## Finding the pressure that gives V2Zn2O7 (C2/m) a chosen minimum direct gap

We look for the pressure that gives V2Zn2O7 (C2/m) a minimum direct gap of 2.09 eV, within 0.02 eV, using PBE calculations in VASP. The available runs cover 0, 3, 6 and 12 GPa and nothing in between.

Starting from 0 GPa, the calculation gives 2.47 eV. An extreme setting was tried first, and the result was too high. The settings on the far side of it do not exist, so the search turns to 3 GPa. This run gives 2.21 eV. The result is closer, but not yet at the target, so we continue to 6 GPa and get 2.13 eV.

Since the last step helped but fell short, the next run is at 12 GPa, further in the same direction. It returns 2.08 eV. This lies close enough to the target to end the search. An interpolation between the runs places exactly 2.09 eV near 10.80 GPa.